Aim: find the biaxial strain in the (001) plane at which W3MoO12 (I4mm) has a density of 6.36 g/cm³, within 0.01 g/cm³. Calculations with PET-OMAD-S in UPET. Available settings for the runs: -3, -2, -1 and 0 %. No other values can be run.

The first calculation, at −3 %, yields 6.39 g/cm³.

With the value too high, −2 % is taken next, since stretching a crystal usually lowers its density. Obtained: 6.36 g/cm³.

That meets the target 6.36 g/cm³ within tolerance. Search stopped after two runs.